## Determining the strain along [001] under uniaxial stress that yields a target transverse strain in Zr3CN2 (Immm)

Calculations with PBE in SIESTA 5.4.2 are used to find the strain along [001] under uniaxial stress at which the transverse strain of Zr3CN2 (Immm) matches -0.209 %, with a tolerance of 0.050 %. Runs were possible at -2, -1, +1 and +2 % only, and the discussion below is confined to these settings.

At +2 %, the initial calculation yields a value of -0.446 %. At -1 %, the calculation gives 0.224 %. This setting was selected because the preceding value was too low and because a crystal that is stretched in one direction usually shrinks across it. A straight line through the last two results reaches the target at about +0.9 %. The nearest available setting is +1 %, which gives -0.225 %. This lies within the tolerance, and the search therefore ends after three runs.